MACE-MPA-0 calculations in MACE 0.3.16 locate the biaxial strain in the (001) plane that gives Cu3Au5Sn8 (C2/m) a density of 10.03 g/cm³, within 0.01 g/cm³. We can run calculations only at -1.5, -0.75, 0, +0.75 and +1.5 %.

The search begins at 0 %, which gives 9.96 g/cm³.

The current result is too low, and stretching a crystal usually lowers its density. The search therefore tries -0.75 % next and obtains 10.01 g/cm³.

We need to go further in the same direction and run -1.5 %, which returns 10.06 g/cm³.

The search ends without a match. Settings -1.5 % and -0.75 % are neighbours and bracket the target of 10.03 g/cm³, yet both results fall outside the tolerance. Setting -0.75 % comes closest with 10.01 g/cm³. Linear interpolation between the two places the target at about -1.05 %.